Finding the pressure that gives CaGa2 (P6_3/mmc) the wanted lattice parameter c

This search looks for the pressure that gives CaGa2 (P6_3/mmc) a lattice parameter c of 7.337 Å, within 0.007 Å. All runs use PBE in the unnamed plane-wave code. Runs can only be done at the following settings: 0, 0.5, 1 and 2 GPa.

Starting at 2 GPa, we get 7.233 Å. We know that pressure usually shortens the lattice parameters. With the current value too low, that points toward 1 GPa, which comes out at 7.299 Å.

A linear estimate based on the last two runs lands at about 0.42 GPa. The run at the nearest setting, 0.5 GPa, gives 7.335 Å. This is close enough to the target of 7.337 Å, which ends the search after three runs.

Here are all the runs described above, in the order we did them:

| pressure (GPa) | c (Å) |
|---|---|
| 2 | 7.233 |
| 1 | 7.299 |
| 0.5 | 7.335 |